### A screen of crystals of two elements by mean nearest-neighbour distance

The goal was to find, among 11 crystals of two elements, a crystal with a mean nearest-neighbour distance of 3.15 Å, give or take 0.04 Å. Candidates were calculated one by one with rev-vdW-DF2 in CP2K. The table gives the mean atomic mass of each candidate, known in advance.

```
candidate   structure  mean atomic mass (u)
BiI3            P-31m                 147.4
MgPd3      Cu3Au type                  85.9
YPb3       Cu3Au type                 177.6
RbH         rock salt                  43.2
LaAg2          P6/mmm                 118.2
PtAs2       CdI2 type                 115.0
SnO2         P4_2/mnm                  50.2
OsO4             C2/c                  50.8
HfS2        CdI2 type                  80.9
HfS3           P2_1/m                  68.7
BiTe            P-3m1                 168.3
```

For crystals of two elements, earlier results suggested that a higher mean atomic mass usually meant a larger mean nearest-neighbour distance, so the search followed that lead.

The first candidate was LaAg2, with a mean nearest-neighbour distance of 2.99 Å.

That was too low, so the next candidate had a higher mean atomic mass: BiI3, with 147.4 u. It gave 3.13 Å.

This was the crystal in question, since its value lay within the tolerance of the target.